## Screening crystals of three elements for a given effective hole mass

Question: which of 9 crystals of three elements has an effective hole mass of 0.15 mₑ, within 0.03 mₑ? The effective hole mass is calculated with LAK in VASP 6.6.1, one candidate at a time. The calculations use structures relaxed beforehand with LDA. Known band gap, taken from earlier calculations, per candidate:

| candidate | structure | band gap (eV) |
|---|---|---|
| Lu2CdS4 | spinel | 1.9 |
| Ga7InSb8 | P3m1 | 0.3 |
| Li7TaO6 | R3 | 5.3 |
| Zn2TeSe | P3m1 | 1.4 |
| Li7TaSe6 | R3 | 1.2 |
| K4BrCl3 | Pmmm | 5.8 |
| In2CdS4 | spinel | 2.6 |
| YScN2 | C2/m | 0.6 |
| Zn5HgTe6 | P3m1 | 1.3 |

In earlier data on crystals of three elements, candidates whose band gap is larger mostly also have an effective hole mass that is larger. The next pick relies on this. Run 1 is Zn5HgTe6. Its effective hole mass comes out as 0.30 mₑ. The result is above the target. YScN2 has a smaller band gap (0.6 eV) and is tried next. It gives 0.38 mₑ. For YScN2, the value moved the wrong way. The band gap is not the only factor. The search goes on. We need a lower result, so we take Ga7InSb8, with a smaller band gap of 0.3 eV. The calculation gives 0.15 mₑ. This is the crystal searched for. The search ends.